This search targets a band gap of 1.038 eV, within 0.100 eV, among 8 crystals that contain gallium. Each candidate is calculated separately with PBE in SIESTA 5.4.2. The crystal structures were relaxed beforehand with PBEsol. The mean atomic mass of each candidate is already known and listed below.

```json
[
  {"candidate": "AlGa2In3N6", "structure": "P3m1", "mean atomic mass (u)": 50},
  {"candidate": "TaAlGa2", "structure": "I-4m2", "mean atomic mass (u)": 87},
  {"candidate": "Al2Ga2GeO8", "structure": "C2/m", "mean atomic mass (u)": 30},
  {"candidate": "Ga3InN4", "structure": "Pm-3m", "mean atomic mass (u)": 48},
  {"candidate": "VGaGeC", "structure": "P3m1", "mean atomic mass (u)": 51},
  {"candidate": "GaAl3As4", "structure": "P-3m1", "mean atomic mass (u)": 56},
  {"candidate": "Y2ScAlGaN5", "structure": "Cm", "mean atomic mass (u)": 39},
  {"candidate": "ScAlGa2N4", "structure": "P-42m", "mean atomic mass (u)": 33}
]
```

Earlier results for crystals that contain gallium show that a higher mean atomic mass mostly goes with a smaller band gap, which guides the choice of candidates. The first candidate is VGaGeC, with a band gap of 0.000 eV. This is too low, so a crystal with a lower mean atomic mass follows: Y2ScAlGaN5, with 39 u. It gives 0.989 eV. After two runs, this crystal is identified as the one sought.